Minimum direct gap across crystals that contain calcium: looking for a match

Target: a minimum direct gap of 7.0 eV, within 0.2 eV, among 12 crystals that contain calcium. Calculations are HSE06@PBE in GPAW 26.7.0, one candidate per run. The crystal structures had been relaxed with PBE before these calculations. Candidates with their mean atomic mass, known in advance:

| candidate | structure | mean atomic mass (u) |
|---|---|---|
| KCaF3 | cubic perovskite | 27.2 |
| Ca2Ta2O7 | Fd-3m | 50.4 |
| BaSrCaMgGe2O8 | P3m1 | 40.2 |
| CaCl2 | Pnnm | 37.0 |
| CaMgPI | R3m | 55.6 |
| CaMgAsI | Pmm2 | 66.6 |
| CaGa2P2 | P6_3/mmc | 48.3 |
| CaZnO2 | P3m1 | 34.4 |
| CaLu2S4 | spinel | 74.0 |
| Ca2ZnCdO4 | Pm | 40.2 |
| Ca2WMoO8 | I-4 | 40.7 |
| Ca3SiO5 | R3m | 25.4 |

Among crystals that contain calcium, a higher mean atomic mass has mostly gone with a smaller minimum direct gap in earlier results, so I let that guide the choice. Starting with CaMgAsI, I get a minimum direct gap of 2.0 eV. That is too low, so next is a crystal with a lower mean atomic mass: KCaF3, at 27.2 u. It gives 8.4 eV. The linear estimate from the last two results is a mean atomic mass of about 35.8 u. The closest remaining candidate is CaCl2, at 37.0 u, which gives 6.9 eV. Close enough to 7.0 eV. This is the one.